Among 14 crystals of space group P3m1, one is to be found whose Young's modulus equals 67 GPa within a tolerance of 4 GPa. The candidates are calculated one after another, with PBEsol in VASP.

For each candidate, the volume per atom has been calculated previously. These values are collected in the table.

| candidate | volume per atom (Å³) |
|---|---|
| Cd2TeSe | 31.2 |
| ZrHfAsC | 15.8 |
| Hg3SeS2 | 26.7 |
| GaIn2Te2Se | 26.2 |
| B3PN2 | 7.6 |
| AlGa2P2N | 17.2 |
| Zn4TeSeS2 | 22.1 |
| MgCdTe2 | 33.8 |
| GaInBi2 | 34.8 |
| Cd5HgTe4Se2 | 32.4 |
| TiCuAg | 14.9 |
| Al3AsP2 | 21.3 |
| Ag2ICl | 29.4 |
| YAgS2 | 22.3 |

The selection is guided by earlier results for crystals of space group P3m1, in which a larger volume per atom mostly accompanies a lower Young's modulus.

For AlGa2P2N, taken first, the Young's modulus comes out as 123 GPa. As the result is too high, Al3AsP2 is taken next, its volume per atom of 21.3 Å³ being larger. The calculation gives 111 GPa. Since the result exceeds the target, the next candidate should have a larger volume per atom. GaIn2Te2Se is chosen (26.2 Å³), and 51 GPa is obtained. Since the result falls short of the target, the next candidate should have a smaller volume per atom. YAgS2 is chosen (22.3 Å³), and 52 GPa is obtained. A value below the target calls for a crystal with a smaller volume per atom. The choice falls on Zn4TeSeS2 (22.1 Å³), which yields 75 GPa. On the basis of the results obtained and the rule used to guide the search, the required crystal is expected to have a volume per atom between 22.1 Å³ and 22.3 Å³. None of the candidates not yet calculated falls within this interval. The closest value found is that of Zn4TeSeS2, 75 GPa, and the search is therefore ended after five runs.